# Selecting among crystals of the CsCl type a crystal with a chosen density of states near the Fermi level

We wish to identify which of 16 crystals of the CsCl type comes within 0.04 states/eV per atom of a density of states near the Fermi level of 1.05 states/eV per atom. Each candidate is calculated separately in VASP with PBE+rVV10L.

The table below lists the volume per atom of each candidate, as known from earlier calculations.

```
candidate	volume per atom (Å³)
ScRu	16.4
TaRu	15.8
NiGe	13.0
ScPt	17.8
AlNi	12.0
ScCd	21.9
AlRu	13.5
GaNi	12.3
LaZn	26.1
FeCo	11.4
AuPt	16.6
LaHg	29.4
WMo	15.9
ScAg	20.0
ZnNi	12.0
RuSi	12.6
```

Among crystals of the CsCl type, a larger volume per atom has mostly gone together with a higher density of states near the Fermi level in earlier results. This helps us decide which candidate to try next.

1. For the first run we choose ScAg, and obtain 0.85 states/eV per atom.
2. Because this is too low, the next run is for ScCd, a crystal with a larger volume per atom (21.9 Å³). It yields 1.07 states/eV per atom.

This is the crystal we were looking for, and the search ends here after two runs.